### Finding the pressure at which GdScFe4 (F-43m) reaches a target lattice parameter a

We sought the pressure at which the lattice parameter a of GdScFe4 (F-43m) reaches 6.9429 Å, within 0.0080 Å, using PBEsol calculations in VASP 6.6.1. Only the settings 0, 3, 6 and 12 GPa are accessible in the present set of runs.

We started at 0 GPa, which gives 6.9869 Å. At this stage the result was too high. It is known that pressure usually shortens the lattice parameters, so 6 GPa was chosen next, giving 6.8947 Å. At 3 GPa, the setting closest to the linear estimate of 2.9 GPa, the result is 6.9380 Å. This lies within the tolerance, and the search for 6.9429 Å ended after three runs.